## Finding the pressure that gives PbSe (rock salt) the wanted melting point

Which pressure gives PbSe (rock salt) a melting point of 1541 K, within 20 K? Calculations with r2SCAN in VASP will tell us. Melting was simulated with a machine-learned potential, and the result corrected to r2SCAN. Here the choice is fixed in advance: a run is possible at 0, 1, 2 and 4 GPa and at no other setting.

The first run, at 0 GPa, gives 1290 K. Look at where we started: an end of the range, and the value was already too low. Only one direction is left, so we go to 1 GPa, which gives 1443 K. If the change were linear, the target would be at about 1.6 GPa. Nearest to that is 2 GPa, and the run there gives 1532 K. That is within the tolerance, so we stop.